# Finding the strain along [11-20] under uniaxial stress at which Pb6Te5Se (P-3m1) reaches a target density

The aim of this search is to find the strain along [11-20] under uniaxial stress at which the density of Pb6Te5Se (P-3m1) reaches 8.326 g/cm³, within 0.006 g/cm³. Each setting is checked by a calculation with PBEsol in VASP. Calculations are limited to a fixed set of settings, namely -2, -1, 0, +1 and +2 %.

At −2 %, the starting point, the result is 8.385 g/cm³. It is known that stretching a crystal usually lowers its density. With the value so far too high, the workflow continues on the side this indicates and calculates 0 %, which yields 8.325 g/cm³. Since the result falls inside the tolerance, the search is complete after two runs. The runs, when interpolated, put the setting for exactly 8.326 g/cm³ at roughly −0.03 %.